This search runs through 9 single layers, one r2SCAN+rVV10 calculation in the unnamed code at a time, until an ionisation energy of 5.35 eV, within 0.05 eV, turns up. All calculations start from crystal structures that PBE+D3(BJ) has already relaxed.

The table below shows the band gap of every candidate, taken from earlier calculations.

| candidate | band gap (eV) |
|---|---|
| Re3Se4Cl | 1.3 |
| Sb2Se3 | 1.0 |
| NiPS3 | 0.8 |
| MnBi2Te4 | 1.0 |
| Zr3HfSe8 | 0.7 |
| Ga3SeS2 | 2.7 |
| VClO | 0.2 |
| CaCdI4 | 2.9 |
| InSe | 2.0 |

The search draws on a trend in earlier results for single layers. Those with a larger band gap mostly show a higher ionisation energy.

We begin with Ga3SeS2, which gives 6.37 eV. Too high. We turn to Sb2Se3, whose band gap is smaller at 1.0 eV, and obtain 5.36 eV. This crystal fits the target, and the search finishes after two runs.